Selecting from point defects in crystals that contain germanium by their maximum gap near the Fermi level

The aim is to find, among 15 point defects in crystals that contain germanium, a crystal whose maximum gap near the Fermi level is 0.843 eV within 0.030 eV. We calculate one candidate after another, using r2SCAN+rVV10 in VASP 6.6.1. Earlier calculations provide the distance to the site's neighbours of every candidate. We collect them in the following table.

```
candidate    crystal structure                      defect  mean distance to neighbours (Å)
ScGeBiTe4                  R3m  Ga-doped, cell of 28 atoms                             3.25
Ge2SeS                      Pm                    12.5% As                             2.51
GeBiSbS4                   R3m  Sn-doped, cell of 28 atoms                             2.83
GeSnSe2                 Pmn2_1                      25% Bi                             2.87
GeSb4Te7                 P-3m1  Pb-doped, cell of 48 atoms                             3.17
GeSb2Te4                   R3m  Bi-doped, cell of 28 atoms                             3.12
GeSnC2                    P3m1                      25% Sb                             2.15
Si3Ge4Sn                 P-43m  Al-doped, cell of 32 atoms                             2.44
GeAs                         –             16.7% Al, sheet                             2.51
GeSe                      Pnma   O-doped, cell of 32 atoms                             2.00
GeBiSbTe4                  R3m  Se-doped, cell of 28 atoms                             2.87
GeS                       Pnma                    6.25% Si                             2.52
Ge2Sn2Te3Se                 Pm  In-doped, cell of 32 atoms                             3.29
Ge4Se3S                     Pm                    6.25% Ga                             2.47
GeBi2Te4                  R-3m  Sb-doped, cell of 28 atoms                             3.00
```

Among point defects in crystals that contain germanium, a larger distance to the site's neighbours has mostly gone together with a smaller maximum gap near the Fermi level in earlier results. This helps us decide which candidate to try. For the first candidate, Pb-doped GeSb4Te7, the calculation gives 0.230 eV. The result is below the target, so we pick a crystal with a smaller distance to the site's neighbours. Ge4Se3S with 6.25% Ga, at 2.47 Å, gives 0.504 eV. That is too low, so next comes a crystal with a smaller distance to the site's neighbours: GeSnC2 with 25% Sb, whose distance to the site's neighbours is 2.15 Å. It gives 0.841 eV. The value agrees with the target within the tolerance, and the search is complete after three runs.